# Transverse speed of sound of AlGaIn4As6 (Cm) as a function of share of As replaced by P, and where it meets the target

The task was to find, by calculation with PET-OMAD-S in UPET, the share of As replaced by P at which AlGaIn4As6 (Cm) has a transverse speed of sound of 2.30 km/s within 0.03 km/s. Keep in mind that we can run it at 0, 16.7, 66.7, 83.3 and 100 %, and at no other setting.

Starting at 83.3 %, the result was 2.69 km/s. That is too high, and from one run alone it isn't clear which way to go, so the second run was at 16.7 %. It gave 2.37 km/s. Drawing a straight line through the last two results puts the target at roughly 2 %. The closest setting I could use was 0 %, and it gave 2.29 km/s. That meets the target within the tolerance, so there was no need to go further. In all, the search used three runs.